My question here is which of 9 crystals that contain nitrogen reaches a band gap of 3.6 eV, with a tolerance of 0.1 eV. I answered it by calculating candidates one after another with optB88-vdW in CP2K. The crystal structures used here had previously been relaxed with PBEsol. To guide the search, I use the mean atomic mass, which is known for all candidates and given below.

| candidate | mean atomic mass (u) |
|---|---|
| HfMoSiN (R3m) | 79.13 |
| Al6P5N (P31m) | 27.56 |
| YAl2N3 (P-3m1) | 30.82 |
| Al3P2N (Cmc2_1) | 26.15 |
| HfNb2MoN4 (P2/m) | 64.53 |
| SrCa3Zn2N4 (Amm2) | 39.46 |
| GaAl3N4 (Pm) | 25.84 |
| ScGaN2 (R-3m) | 35.67 |
| YIn2N3 (P-3m1) | 60.09 |

Earlier results for crystals that contain nitrogen show that those with a higher mean atomic mass mostly have a smaller band gap. I use this to guide the choice of the next candidate.

A first calculation, for Al6P5N, gives 1.7 eV. As the value is too low, I went on to GaAl3N4, whose mean atomic mass of 25.84 u is lower. The calculation gives 3.6 eV. This crystal is the one sought, and two runs were enough to find it.